At which pressure does the maximum zone-centre phonon frequency without LO shift of YRh2Si2 (I4/mmm) reach 480.9 cm⁻¹, within 2.0 cm⁻¹? r2SCAN calculations in VASP 6.6.1 answer this. The set of possible settings consists of 0, 2, 4 and 6 GPa and nothing in between.

The search begins at 0 GPa, which gives 443.3 cm⁻¹.

The first run uses the extreme setting and gives a value that is too low. Only settings on one side remain, so the search moves to 4 GPa, which gives 469.9 cm⁻¹.

The linear estimate from the last two runs points to about 5.7 GPa. We run at 6 GPa, the closest available setting, and obtain 482.3 cm⁻¹.

With this run the target 480.9 cm⁻¹ is met within the tolerance. The search is complete after three runs.

Below, the runs appear in the order in which we perform them.

```
pressure (GPa)  max. phonon at Γ, no LO shift (cm⁻¹)
0                                              443.3
4                                              469.9
6                                              482.3
```